Calculations with PET-MAD-S 1.6+D3(BJ) in UPET were made for one candidate after another, to find among 8 crystals of space group P6_3/mmc that contain oxygen one with a volume per atom of 7.7 Å³ within 0.1 Å³. For all candidates, the mean atomic mass had been known in advance:

```
candidate  mean atomic mass (u)
InCuO2                    52.59
GaInO3                    46.51
MgO                       20.15
AlInO3                    37.96
WO2                       71.95
GaAgO2                    52.40
GaCuO2                    41.32
LiO                       11.47
```

Among crystals of space group P6_3/mmc that contain oxygen, a higher mean atomic mass had mostly gone with a larger volume per atom in earlier results, and the candidates were chosen accordingly.

The search started with InCuO2, for which the result was 13.5 Å³. The value lay above the target. LiO, with a lower mean atomic mass of 11.47 u, was calculated next and gave 7.7 Å³. This crystal met the tolerance, and the search stopped after two runs.